Here the target is a mean nearest-neighbour distance of 2.6423 Å for Ti4Si3Ge (P2/m), within 0.0040 Å, and the quantity we vary is the biaxial strain in the (100) plane. Calculations are done with r2SCAN in GPAW. Keep in mind that calculations are available only at -1, 0, +1 and +2 %, so the answer has to be one of these settings.

We start at 0 % and obtain 2.6148 Å. So far the result is too low. Recall that stretching a crystal usually moves its atoms apart. Following that, we try +1 % next and obtain 2.6405 Å. This meets the target of 2.6423 Å within the tolerance, so no further runs are needed.